The aim is to find the thickness of a film with (110) faces that gives AlAu2 (I4/mmm) a work function of 5.135 eV, within 0.007 eV. This is worked out with a series of calculations using LDA in GPAW. Results can be obtained for 4.7, 7, 9.4 and 11.7 Å and nothing in between.

A first calculation at 9.4 Å yields 4.994 eV. It is too low so far, but one run alone cannot tell us which way to move. A second run at 11.7 Å gives 4.987 eV. The last step made things worse, so the search turns back to 7 Å on the other side. There the result is 5.105 eV. That step went the right way but not far enough, so the next run is at 4.7 Å, further on. It gives 5.130 eV. This meets the target of 5.135 eV within the tolerance, so no further runs are needed. In all, the search took four runs.